Selecting among crystals that contain neodymium by formation energy

Among 14 crystals that contain neodymium, one is to be found whose formation energy equals −2.77 eV/atom within a tolerance of 0.10 eV/atom. The candidates are calculated one after another, with PBEsol in VASP 6.6.1.

For each candidate, the mean nearest-neighbour distance has been calculated previously. These values are collected in the table.

```
candidate     structure  mean nearest-neighbour distance (Å)
Nd2AlGaO6           R-3                                1.989
Nd2V2O7           Fd-3m                                2.003
Nd2HgSnO6        P4/mmm                                2.196
NdGa3        Cu3Au type                                3.012
NdNi2Si2         I4/mmm                                2.452
LaNd3Zr4O14        R-3m                                2.144
NdYTa2O8             P2                                1.987
NdNi3C            Pm-3m                                2.147
Nd2HgSiO6        P4/mmm                                2.032
NdLu2YO6            R32                                2.169
Nd2HgGeO6        P4/mmm                                2.092
SrNdV2O5         P4/mmm                                2.071
NdAgSn           P6_3mc                                2.912
Nd2TeO2           P-3m1                                2.487
```

Among crystals that contain neodymium, a larger mean nearest-neighbour distance has mostly been found to go with a higher formation energy. The choice of candidates is guided accordingly.

1. A first calculation is made for Nd2V2O7, giving −2.96 eV/atom.
2. A value below the target calls for a crystal with a larger mean nearest-neighbour distance. The choice falls on SrNdV2O5 (2.071 Å), which yields −2.77 eV/atom.

This crystal meets the target within the tolerance, and no further candidates are examined after two runs.